Using SevenNet with SevenNet-0, we search for the biaxial strain in the (001) plane that brings the mean nearest-neighbour distance of Y2C3 (I-43d) to 1.7953 Å within 0.0007 Å. The accessible settings are restricted to 0, +0.75, +1.5 and +2.25 %.

Starting from 0 %, the calculation gives 1.8096 Å. The opening run at the edge of the range produced a value that is too high. With one side excluded, the search continues at +1.5 %, which yields 1.7998 Å. From a straight line through the last two runs, the target lies near +2.19 %. Running at the nearest setting, +2.25 %, yields 1.7950 Å. The result is close enough to the target of 1.7953 Å, so no further runs are needed.